Target: a mean nearest-neighbour distance of 2.0749 Å ± 0.0030 Å for HfO2 (P2_1/c). Setting varied: biaxial strain in the (001) plane. Method: PW91, run in SIESTA. Only the settings -2, -1, 0, +1 and +2 % are available for runs.

First run: +2 %, giving 2.1123 Å.
0 % is chosen next, because the value is too high and stretching a crystal usually moves its atoms apart. It gives 2.0819 Å.
Since the last step fell short, the search goes on to -2 %, which gives 2.0518 Å.
The target lies between the results at -2 % and 0 %, so the next run is at -1 %. It gives 2.0655 Å.
The target 2.0749 Å lies between the results of the neighbouring settings -1 % and 0 %, yet both miss the tolerance. Closest: 0 %, giving 2.0819 Å. Linear interpolation puts the target at about -0.4 %.